This entry looks for a surface energy of 2.85 J/m², to within 0.05 J/m², among 8 films with (311) faces, calculating one candidate at a time with PBEsol in GPAW. From earlier runs, the mean nearest-neighbour distance of each candidate is as follows.

```json
[
  {"candidate": "Ta(311)", "crystal structure": "bcc", "film": "3.5 Å", "mean nearest-neighbour distance (Å)": 2.6286},
  {"candidate": "AuGe2(311)", "crystal structure": "fluorite", "film": "3.7 Å", "mean nearest-neighbour distance (Å)": 2.4351},
  {"candidate": "NiCu2(311)", "crystal structure": "fluorite", "film": "11.4 Å", "mean nearest-neighbour distance (Å)": 2.3165},
  {"candidate": "Cu(311)", "crystal structure": "fcc", "film": "9.7 Å", "mean nearest-neighbour distance (Å)": 2.4754},
  {"candidate": "Nb(311)", "crystal structure": "bcc", "film": "5.0 Å", "mean nearest-neighbour distance (Å)": 2.5525},
  {"candidate": "Mo(311)", "crystal structure": "bcc", "film": "6.6 Å", "mean nearest-neighbour distance (Å)": 2.5648},
  {"candidate": "Rh(311)", "crystal structure": "fcc", "film": "8.0 Å", "mean nearest-neighbour distance (Å)": 2.6077},
  {"candidate": "Pt(311)", "crystal structure": "fcc", "film": "7.1 Å", "mean nearest-neighbour distance (Å)": 2.6646}
]
```

Within films with (311) faces, earlier results mostly pair a larger mean nearest-neighbour distance with a higher surface energy. The selection follows this. Cu(311) is calculated first and gives 1.89 J/m². Below target, so the next pick is Rh(311), whose mean nearest-neighbour distance, 2.6077 Å, is larger. Result: 2.86 J/m². Close enough to 2.85 J/m². This crystal is the one, found after two runs.